# Crystals of four elements: a search by mean nearest-neighbour distance

Goal: a mean nearest-neighbour distance of 2.93 Å, within 0.02 Å. Candidates: 11 crystals of four elements. Method: PBE in VASP 6.6.1, one candidate per run.

The table below gives the known mean atomic mass of each candidate.

| candidate | structure | mean atomic mass (u) |
|---|---|---|
| Li4ZnCdCl8 | F-43m | 34.9 |
| MnFeCuO4 | Imma | 34.0 |
| Mg3Cd3Sn2O8 | Pmm2 | 48.5 |
| YAlBN3 | P3m1 | 28.1 |
| Ba2Ti2N3F3 | Cm | 46.9 |
| Y6ScInN8 | P2/m | 50.3 |
| BeCd3Se2S2 | P3m1 | 71.0 |
| AlIn3BP5 | Cm | 53.7 |
| Ba2MnCoO5 | P4/mmm | 52.1 |
| ScTl4AgH8 | Cmmm | 69.9 |
| La2AlPtPb2 | Imm2 | 152.4 |

The rule for crystals of four elements is simple. A higher mean atomic mass mostly comes with a larger mean nearest-neighbour distance. So mean atomic mass guides the search.

The first candidate is Mg3Cd3Sn2O8. Its mean nearest-neighbour distance comes out as 2.19 Å. Too low. Next is BeCd3Se2S2, whose mean atomic mass is higher (71.0 u). The result is 2.45 Å. The value is too low. A higher mean atomic mass should help, so we try La2AlPtPb2 (152.4 u). It gives 2.92 Å. This crystal matches the target. The search ends.